Finding the biaxial strain in the (110) plane that gives ScPdSb (half-Heusler) a chosen density

The aim here is a density of 7.273 g/cm³ for ScPdSb (half-Heusler), to within 0.009 g/cm³, by adjusting the biaxial strain in the (110) plane. Each trial is a calculation with PBEsol in VASP 6.6.1. Only the following settings can be computed: 0, +0.75, +1.5 and +2.25 %.

The first run, at +2.25 %, gives 7.089 g/cm³. With the current result too low, physics offers a clear hint: stretching a crystal usually lowers its density. Following that hint, the search moves to +0.75 %, which gives 7.212 g/cm³. If the result changed in a straight line, the target would lie at about +0.01 %. The run at 0 %, the nearest available setting, gives 7.277 g/cm³. This result is within the tolerance, which brings the search to an end.